To see where the mean nearest-neighbour distance of BaSrZr2O6 (P4/mmm) comes to 2.2402 Å within 0.0007 Å, I varied the shear strain between [100] and [001] and calculated each case with PET-OMAD-S in UPET. Of all the settings, only 0, +2.25, +4.5 and +6.75 % are open to me for runs.

The first calculation was at +2.25 %. It came out at 2.2356 Å.

The value was below the target. Since a single run doesn't show the direction, I made a second one at +4.5 %, which gave 2.2312 Å.

Following a straight line through the last two results, I expected the target near −0.1 %. So I tried 0 %, the nearest setting, and got 2.2405 Å.

That falls within the tolerance, so I did not need further runs. It took three runs in all.